At which share of V replaced by Mo does the mean nearest-neighbour distance of V2C (CdI2 type) reach 2.0285 Å, to within 0.0040 Å? We answer this with r2SCAN calculations in the unnamed plane-wave code. Only the settings 0, 25, 50, 87.5 and 100 % are available for runs.

At 25 %, the first result is 2.0364 Å.

The value is above the target. Since one run gives no direction, we try 87.5 % next, which gives 2.0835 Å.

That moved away from the target. We go to the other side instead, to 0 %, and get 2.0175 Å.

The search stops without a setting that hits 2.0285 Å within the tolerance. The results for the neighbouring settings 0 % and 25 % bracket the target, and 25 % is the closer of the two, at 2.0364 Å. A linear estimate places the target at roughly 15 %.